The goal is the biaxial strain in the (001) plane that brings the volume per atom of Y2Re4SiGeC2 (Amm2) to 16.16 Å³, with a tolerance of 0.01 Å³. The runs use CHGNet 0.3.0 in the chgnet package. The available runs cover -1.6, -0.8, 0, +0.8 and +1.6 % and no other settings.

A first run at 0 % returns 16.05 Å³. The current result is too low, and stretching a crystal usually gives it more volume. The next run therefore uses +1.6 % and yields 16.17 Å³. That is within the tolerance, which ends the search after two runs.